## Sr3Hf3Al16 (C2/m): setting the mean nearest-neighbour distance by biaxial strain in the (001) plane

The question is which biaxial strain in the (001) plane brings the mean nearest-neighbour distance of Sr3Hf3Al16 (C2/m) to 2.7156 Å, within 0.0030 Å. Calculations with PBE in GPAW 26.7.0 answer it. Runs are possible only at -3, -2, -1 and 0 %.

Run one is at −2 %. It gives 2.7013 Å. The value so far is too low. It is known that stretching a crystal usually moves its atoms apart. This points to −1 %. The run there gave 2.7173 Å.

This is close enough to 2.7156 Å. The search is complete. Exactly 2.7156 Å corresponds to about −1.11 %, by interpolation between runs.